### Worked exercise: setting the in-plane stress of B4PN3 (Cm) through the biaxial strain in the (001) plane

Using PBEsol in Quantum ESPRESSO, we searched for the biaxial strain in the (001) plane at which the in-plane stress of B4PN3 (Cm) equalled 5.44 GPa within 1.00 GPa. Only -1.5, -0.75, +0.75 and +1.5 % were open to calculation, so the answer had to be chosen from among these values.

The first run, at -1.5 %, gave -10.69 GPa. At this stage the value was too low. It is known that more stretching needs more tensile stress. The search therefore continued with +0.75 %, and the result was 4.89 GPa. This was within the tolerance of the target, and the search ended after two runs.